The share of W replaced by Nb at which W4TeSe4S3 (Cm) attains a given volume per atom

Calculations with r2SCAN+D3(BJ) in VASP serve to find the share of W replaced by Nb at which the volume per atom of W4TeSe4S3 (Cm) equals 21.96 Å³ within 0.08 Å³. No settings other than 0, 25, 50, 75 and 100 % were accessible to the calculations.

A first calculation at 50 % gives 20.96 Å³.

With the value too low and only one run so far, a second run at 25 % is needed. It yields 20.52 Å³.

The last step led away from the target, and the run at 75 %, on the other side, yields 21.46 Å³.

The step moved toward the target without reaching it. Going further, to 100 %, gives 21.93 Å³.

This falls within the tolerance, which concludes the search.